### Finding the pressure at which MgSnS2 (P4mm) reaches a target band gap

The question here is at which pressure the band gap of MgSnS2 (P4mm) reaches 0.5 eV, within 0.1 eV. Calculations with MS2 in GPAW are used to answer it. Prior to the calculations reported here, each structure was relaxed with rev-vdW-DF2. Only the settings 0, 1, 2 and 4 GPa were available for the runs.

The first run, at 0 GPa, gives 0.9 eV. A value that is too high at an end of the range leaves just one direction to go. So the search moves to 1 GPa. This run gives 0.5 eV. Here the tolerance is met, and the search stops after two runs in total.